Finding the biaxial strain in the (001) plane that gives TaWMo3 (Cm) its target density

The question for TaWMo3 (Cm) is at which biaxial strain in the (001) plane its density reaches 13.58 g/cm³, within 0.02 g/cm³. We answer it with MACE-MPA-0 calculations in MACE 0.3.16. The settings available for runs are -3.6, -2.4, -1.2 and 0 %, and only those.

The first run, at 0 %, gives 13.33 g/cm³. So far the result is too low. We know that stretching a crystal usually lowers its density, so that points to -2.4 % as the next setting. It gives 13.59 g/cm³. Close enough to the target of 13.58 g/cm³, so we are done after two runs. Interpolated between runs, the setting for exactly 13.58 g/cm³ comes to about -2.31 %.